This memo sets out a search among 14 crystals of three elements for an effective hole mass of 1.257 mₑ within 0.070 mₑ, calculating one candidate at a time with PBEsol in VASP 6.6.1. The band gap of each candidate is known from earlier calculations and is listed below.

| candidate | structure | band gap (eV) |
|---|---|---|
| CaBeO2 | I-42d | 4.848 |
| TlCu7O4 | C2/m | 0.522 |
| Cs2HgS | Heusler | 1.690 |
| GeSb2O6 | R3 | 1.302 |
| Zn3P2O8 | P2_1/c | 3.589 |
| Ga4AsP3 | R3m | 1.215 |
| Mg3Al2N4 | C2/c | 2.779 |
| BaHfS3 | Pnma | 1.103 |
| Rb4I3Br | Pm-3m | 3.851 |
| MgZn3S4 | I-42m | 2.347 |
| Sc2AlN3 | Immm | 0.380 |
| KTaO3 | Fd-3m | 3.379 |
| MgZn4S5 | I-4 | 2.317 |
| In3SbO6 | R3 | 1.324 |

Past results for crystals of three elements suggest that a larger band gap mostly means a larger effective hole mass, and this is used to guide the search.

We began with MgZn4S5, which gives 0.409 mₑ.

This is below the target, so a crystal with a larger band gap was chosen next: Rb4I3Br, whose band gap is 3.851 eV. It gives 1.083 mₑ.

The value falls short of the target. We therefore moved to CaBeO2, whose band gap is larger at 4.848 eV, and obtained 1.259 mₑ.

This is the crystal sought, and the search ends after three runs.